## Adjusting biaxial strain in the (0001) plane to reach a set strain normal to the plane in BiSbTe2S (R3m)

The question was which biaxial strain in the (0001) plane gave BiSbTe2S (R3m) a strain normal to the plane of -2.21 %, within 0.20 %. It was answered with calculations using r2SCAN+D4 in VASP 6.6.1. The workflow allowed runs at -2, -1, +1 and +2 % and at no other settings.

Starting at -1 %, the calculated value was 1.09 %. Because a crystal that is stretched in a plane usually gets thinner across it, a result that was too high indicated which side to search next. The workflow ran +1 % and obtained -1.12 %. A linear estimate from the last two runs put the target at about +2.0 %, so the next run was made at the nearest available setting, +2 %. It gave -2.27 %. This was within the tolerance of the target, and the search ended after three runs.